Target: a mean nearest-neighbour distance of 2.7162 Å, within 0.0300 Å, among 10 crystals that contain niobium. Candidates are run one by one with MACE-MPA-0 in MACE 0.3.16. The table gives the known mean atomic mass for every candidate.

\begin{tabular}{lrr}
\hline
candidate & structure & mean atomic mass (u) \\
\hline
ZrHfNb2O8 & Cm & 49 \\
NbCrN2 & R-3m & 43 \\
HfTiNb2O8 & I-42m & 45 \\
ZrTiNbO6 & P3m1 & 36 \\
TaNbRu2O8 & Immm & 50 \\
LaNbO4 & P2/c & 49 \\
ZrNbC2 & P4/mmm & 52 \\
TaNb5 & F-43m & 108 \\
NbWSi3Ge & Cm & 72 \\
HfNb4C5 & R-3m & 61 \\
\hline
\end{tabular}

Earlier results for crystals that contain niobium show that those with a higher mean atomic mass mostly have a larger mean nearest-neighbour distance. This guides the choice here.

1. For TaNbRu2O8, the first candidate, the result is 2.0179 Å.
2. Too low, so next is TaNb5, with its higher mean atomic mass (108 u). It comes out at 2.8704 Å.
3. The result exceeds the target, so the search moves to a lower mean atomic mass: NbWSi3Ge (72 u) yields 2.6463 Å.

Outcome: no match. The results and the search rule set a window for mean atomic mass from 72 u to 108 u. No untried candidate lies in the window. The closest result was 2.6463 Å, for NbWSi3Ge.